## CaLaTi2O6 (Fm-3m): adjusting pressure to reach a given volume per atom

The question is which pressure gives CaLaTi2O6 (Fm-3m) a volume per atom of 11.718 Å³, allowing a deviation of 0.020 Å³. I answer it with GPAW, at the PBE level. Only the settings 0, 1.5, 3, 4.5 and 6 GPa are open to calculation.

Beginning with 3 GPa, I get 11.902 Å³.

So far the result is too high. It is known that pressure lowers the volume per atom. This points me to 6 GPa, and that run gives 11.725 Å³.

This is within the tolerance, so I stop here.